The question is at which pressure the minimum direct gap of ZrCl4 (P2/c) comes to 3.3 eV to within 0.1 eV. It is answered by calculations with r2SCAN+D3(BJ) in GPAW 26.7.0. Calculations can be carried out at the following settings only: 0, 2, 4 and 8 GPa.

Starting at 0 GPa, the calculation yields 4.0 eV. The first run used an end setting of the range and its result was too high, so only settings on one side remain. The next is 4 GPa, which gives 3.6 eV.

Drawing a straight line through the two latest results puts the target near 7.0 GPa, so the next run is at 8 GPa. It gives 3.3 eV. With 3.3 eV, the run at 8 GPa satisfies the target, so the search stops here after three runs.